**Strain along [010] under uniaxial stress as a control parameter for the density of Cd3HgTe4 (Pm)**

This section determines which strain along [010] under uniaxial stress brings the density of Cd3HgTe4 (Pm) to 5.97 g/cm³ within 0.01 g/cm³, using PBE in GPAW 26.7.0. Calculations are available only at -3, -1.5, 0, +1.5 and +3 %.

Beginning at 0 %, the calculation returns 6.03 g/cm³. So far the value is too high. It is known that stretching a crystal usually lowers its density. The next run accordingly used +1.5 % and obtained 6.00 g/cm³. A straight line through the previous two results crosses the target at about +3.0 %. Taking the nearest available setting, +3 %, yields 5.97 g/cm³. This lies within the tolerance, and the search ends after three runs.